We used UPET 0.3.1 with PET-OMat-S to work out which biaxial strain in the (001) plane gave Ba2TiNbO6 (P4/mmm) an in-plane stress of 2.996 GPa, allowing 0.700 GPa either way. Only the settings -2, -1, +1 and +2 % are admissible for the calculations.

Our first try was at -1 %, which came out at -3.462 GPa. At this point the value was too low. We knew that more stretching needs more tensile stress, so we moved to +1 %, which gave 2.965 GPa. That fell inside the tolerance, and we were done after two runs.